We sought the share of S replaced by Te at which the formation energy of InS (Pnnm) reaches -0.34 eV/atom within 0.01 eV/atom, using PBEsol calculations in the unnamed plane-wave code. Calculations are available only at the following settings: 0, 25, 50, 75 and 100 %.

An initial calculation at 100 % yields -0.26 eV/atom. Since the initial calculation was performed at the extreme setting and already exceeded the target, the search could continue in one direction only. The setting 75 % was examined next and yielded -0.31 eV/atom.

From a linear estimate based on the last two runs, the target should be reached near 60 %. The run at 50 %, the nearest available setting, gives -0.36 eV/atom. The search ends without a setting that meets the tolerance. The target of -0.34 eV/atom falls between the results obtained at 50 % and 75 %, which are adjacent among the available settings. The nearest value, -0.36 eV/atom, belongs to 50 %. A straight line between the two results would reach the target at about 60 %.